Which of 13 crystals that contain cadmium has a minimum direct gap of 2.692 eV, within 0.100 eV? We calculate the minimum direct gap one candidate at a time with r2SCAN in GPAW.

Below, each candidate is listed with its mean atomic mass, which we already know.

| candidate | structure | mean atomic mass (u) |
|---|---|---|
| Na2CdSiS4 | I-42m | 39.34 |
| NaCdSb | P4/nmm | 85.72 |
| BeCd2SeS2 | Imm2 | 62.82 |
| KCdI3 | cubic perovskite | 106.44 |
| Cd2HgTe2S | Imm2 | 118.78 |
| Li4CdP2 | R-3m | 28.87 |
| NaCdSb | Pnma | 85.72 |
| K6ZnCdH10 | I-42m | 23.47 |
| Cd2TeS | R3m | 96.12 |
| Mg3Zn2CdTe6 | P3m1 | 90.14 |
| Zn2CdTe3 | P3m1 | 104.33 |
| ZnCdSe2 | P3m1 | 83.93 |
| CdTiO3 | Pmc2_1 | 41.65 |

For crystals that contain cadmium, earlier results suggest a simple guide: a higher mean atomic mass usually comes with a smaller minimum direct gap. The first candidate is Zn2CdTe3, with a minimum direct gap of 1.377 eV. Too low. We move to BeCd2SeS2, whose mean atomic mass is lower at 62.82 u, and get 2.032 eV. We need to go up, so we try a lower mean atomic mass: CdTiO3 at 41.65 u, which gives 2.733 eV. That lies close enough to 2.692 eV, so this is the crystal the search was meant to find.